### Finding the right shear strain between [100] and [010] for a chosen mean nearest-neighbour distance in Cu3Pt (C2/m)

At which shear strain between [100] and [010] does the mean nearest-neighbour distance of Cu3Pt (C2/m) reach 2.5043 Å, within 0.0030 Å? Calculations with PBEsol in VASP 6.6.1 can answer this. Runs were possible at a fixed set of settings only. These were 0, +2.25, +4.5 and +6.75 %.

The first run is at 0 %. It gives 2.5446 Å.

The first run sat at one end of the range of settings, and its value was too high. That leaves only settings on one side. The next run uses +4.5 %. It gives 2.5039 Å.

That is within the tolerance, and the search ends.